## Selection among films with (110) faces by electron affinity

From a set of 11 films with (110) faces, a crystal with an electron affinity of 4.519 eV is sought, with a tolerance of 0.100 eV. The electron affinity is computed for one candidate at a time using HSE06@PBE in GPAW. The geometries were taken from an earlier relaxation carried out with PBEsol. For all candidates, the band gap has already been calculated. The values are collected below.

| candidate | crystal structure | film | band gap (eV) |
|---|---|---|---|
| NaAgCl2(110) | P4/mmm | 8.3 Å | 3.008 |
| GaAgSe2(110) | I-42d | 6.3 Å | 2.222 |
| BeSnP2(110) | I-42d | 9.5 Å | 1.052 |
| InAlN2(110) | I-42d | 5.0 Å | 1.762 |
| RbH(110) | rock salt | 12.6 Å | 3.127 |
| SnSeS(110) | Imma | 10.6 Å | 1.312 |
| LiCl(110) | – | 7 Å, Li at the surface | 6.391 |
| Cs2SnI4Br2(110) | Imm2 | 6.6 Å | 1.588 |
| SrS(110) | – | 8 Å, Sr at the surface | 3.206 |
| BaPbTe2(110) | – | 10 Å, Pb at the surface | 1.249 |
| CsTlICl(110) | P4mm | 13.7 Å | 3.560 |

Among films with (110) faces, a larger band gap has mostly been found together with a smaller electron affinity in earlier results, and the search is directed accordingly.

The search begins with NaAgCl2(110). Its electron affinity is calculated to be 3.175 eV. Since the result falls short of the target, the next candidate should have a smaller band gap. InAlN2(110), at 1.762 eV, is selected and yields 4.135 eV. From the last two results, a linear estimate indicates a band gap of approximately 1.264 eV. The next candidate is therefore BaPbTe2(110) (1.249 eV), with the result 4.364 eV. Being below the target, this result points to a crystal with a smaller band gap. BeSnP2(110), whose band gap is 1.052 eV, gives 4.561 eV. This crystal is therefore the one sought, and the search ends after four runs.